Target minimum direct gap: candidates from crystals that contain niobium

We are looking for a crystal with a minimum direct gap of 4.90 eV, give or take 0.20 eV, among 13 crystals that contain niobium. Each candidate is calculated in turn with r2SCAN+D3(BJ), using VASP.

From earlier work, the formation energy of each candidate is as follows.

| candidate | structure | formation energy (eV/atom) |
|---|---|---|
| NbCl5 | I4/m | −1.44 |
| NbI2O | C2 | −1.65 |
| NbReMoS6 | Cm | −1.06 |
| NbBr4 | C2/m | −1.28 |
| TaNb2VO10 | Pm | −2.81 |
| Nb2Sn3S10 | C2/m | −0.79 |
| NbInF8 | Amm2 | −3.08 |
| NbPS4 | Cm | −0.63 |
| NbBiC2 | P6_3mc | 0.67 |
| NbBr5 | I4/m | −1.13 |
| Nb2SeS3Br4 | Cm | −1.12 |
| NbAlF8 | Amm2 | −3.42 |
| NbGaSe2S2 | Pm | −0.78 |

Among crystals that contain niobium, a higher formation energy has mostly gone with a smaller minimum direct gap in earlier results. The search uses this as a guide. A first run on NbI2O returns a minimum direct gap of 1.11 eV. Below target, hence a candidate with a lower formation energy: NbAlF8, with −3.42 eV/atom, giving 4.82 eV. This crystal is the one sought, and the search ends.